### Which of the films with (110) faces has the ionisation energy we are after?

The search is for one of 9 films with (110) faces with an ionisation energy of 5.872 eV, give or take 0.060 eV. Each candidate is calculated in turn with PW91 in GPAW. These calculations start from structures that had already been relaxed with another method, PBE. The band gap of every candidate is known from previous calculations. Here they are:

```
candidate      crystal structure                     film  band gap (eV)
In2BiAs(110)                   –  10 Å, As at the surface            0.2
AlAs(110)            zinc blende                   10.1 Å            0.8
CdS(110)             zinc blende                    4.2 Å            2.2
In2SbP(110)                    –   8 Å, Sb at the surface            0.6
Cs2PbCl6(110)              Fm-3m                   15.3 Å            1.4
AgGaS2(110)                I-42d                    8.2 Å            1.6
Ga2AsP(110)               Pmc2_1                   10.3 Å            1.3
GaN(110)             zinc blende                    6.4 Å            1.6
Li2O(110)           antifluorite                   14.7 Å            3.4
```

For films with (110) faces, earlier results show that band gap and ionisation energy tend to rise together: a larger band gap mostly means a higher ionisation energy. We use this to pick the next candidate.

In2SbP(110) goes first, and its ionisation energy comes out at 4.332 eV. That falls short of the target, which points to a larger band gap. The choice is CdS(110), with a band gap of 2.2 eV, and it comes out at 6.081 eV. The result is above the target, so we turn to a crystal with a smaller band gap, namely GaN(110) (1.6 eV), which gives 5.859 eV. With this result, the search is over: this is the crystal we wanted, found after three runs.